## Looking for a crystal with a chosen minimum direct gap among crystals of space group I-42d

Among 9 crystals of space group I-42d, I searched for the one whose minimum direct gap is 0.350 eV, with a tolerance of 0.040 eV. I calculated the minimum direct gap for each candidate in turn using PBEsol in GPAW 26.7.0. Before these calculations, I had relaxed the crystal structures with PBE.

I started from the known mean atomic mass of the candidates, listed below.

```
candidate  mean atomic mass (u)
ZnBeSe2                    58.1
ZnBeO2                     26.6
ZnBeS2                     34.6
Ge2SiN4                    32.8
CdSiAs2                    72.6
MgHfN2                     57.7
AgBS2                      45.7
Si2GeN4                    26.4
HfSi2N4                    41.5
```

Among crystals of space group I-42d, a higher mean atomic mass mostly goes with a smaller minimum direct gap, according to earlier results. This helped me decide which candidate to try.

My first calculation was for ZnBeS2, with a result of 3.185 eV. Since the result was above the target, I moved to a higher mean atomic mass and tried CdSiAs2 (72.6 u), which gave 0.323 eV. This crystal is the one I was looking for, so the search ended there.